### Screening crystals that contain tantalum for a chosen value of density

I looked for a crystal among 14 crystals that contain tantalum whose density is 17.373 g/cm³, allowing 0.300 g/cm³ either way, using r2SCAN in the unnamed plane-wave code on one candidate at a time. Below are the candidates with their known mean atomic mass.

```
candidate   structure  mean atomic mass (u)
Ta3Si      Cu3Au type                142.73
SrTaN2       P6_3/mmc                 74.15
Ta3N5            Cmcm                 76.61
TaN            P6/mmm                 97.48
Ta3N       Cu3Au type                139.21
Ta3Ga      Cu3Au type                153.14
KTaO3            P4mm                 53.61
Ta2C           P4/nmm                124.64
TaSi2          P6_222                 79.04
Ta2N            P-31m                125.30
TaSn           P4/mmm                149.83
Ta4N5            I4/m                 88.20
Ta3Si           Fm-3m                142.73
Ta2W           P6/mmm                181.91
```

Among crystals that contain tantalum, a higher mean atomic mass has mostly gone with a higher density in earlier results, so I let that guide which candidate to try. My first calculation is for Ta3Si (Fm-3m). The result is 14.314 g/cm³. Too low, so I move to a higher mean atomic mass and pick Ta2W (181.91 u). The result is 17.330 g/cm³. The result is close enough to 17.373 g/cm³, which makes this the crystal I was after.